At which share of Cl replaced by I does the volume per atom of BiSCl (Pnma) come to 26.52 Å³, within 0.20 Å³? The question was answered with SevenNet-0+D3(BJ) calculations carried out in SevenNet 0.13.0. Runs are available at 0, 25, 50, 75 and 100 % and at no other settings, which means the setting in question can only be one of these.

At 75 %, the first value obtained is 28.77 Å³. Since the value is too high and one run cannot indicate the direction, a second calculation is carried out at 100 %, with a result of 29.85 Å³.

A straight line through the last two runs reaches the target at about 23 %, so the nearest available setting, 25 %, is taken next and gives 26.40 Å³. This lies within the tolerance, so the search ends here after three runs.